I tried to identify which of 14 crystals that contain tellurium has a bulk modulus matching 47 GPa within 1 GPa. For this I ran PET-OMAD-S calculations in UPET, one candidate at a time.

From earlier calculations, I already knew the mean nearest-neighbour distance of each candidate. These values are listed here:

\begin{tabular}{lr}
\hline
candidate & mean nearest-neighbour distance (Å) \\
\hline
Mg6HgTe7 (R3m) & 2.790 \\
Hg5TeSe4 (I-4m2) & 2.677 \\
Tl2SnPbTe4 (C2/m) & 3.111 \\
Li2YSbTe4 (P2/m) & 2.996 \\
AgSbTe2 (R-3m) & 2.968 \\
CdPb3Te2SeS (P1) & 2.982 \\
Zn4TeSe2S (I-4) & 2.404 \\
MgSn2PbTe4 (Imma) & 3.080 \\
Cd5Te4Se (R3m) & 2.756 \\
MgCd2Te3 (I-4m2) & 2.800 \\
NiTe (NiAs type) & 2.620 \\
NaMg2AlTe4 (I-42m) & 2.713 \\
MgCd5Te3Se3 (P3m1) & 2.693 \\
Zn4Te3Se (P-43m) & 2.535 \\
\hline
\end{tabular}

Earlier results for crystals that contain tellurium show that those with a larger mean nearest-neighbour distance mostly have a lower bulk modulus. I used this to guide my choice.

My first calculation was for AgSbTe2, with a result of 54 GPa. To bring the result down, I went to MgSn2PbTe4, which has a larger mean nearest-neighbour distance (3.080 Å). Its result was 43 GPa. I drew a straight line through my last two results, which reaches the target at a mean nearest-neighbour distance of roughly 3.039 Å. I therefore chose Li2YSbTe4, whose mean nearest-neighbour distance is 2.996 Å, and got 34 GPa. For Li2YSbTe4, the value went in the wrong direction, which shows that the mean nearest-neighbour distance alone does not decide the result. I kept on with the search. Because the result was too low, I looked for a smaller mean nearest-neighbour distance and chose CdPb3Te2SeS at 2.982 Å. I got 48 GPa. So this is the crystal I was searching for, and I stopped at this point.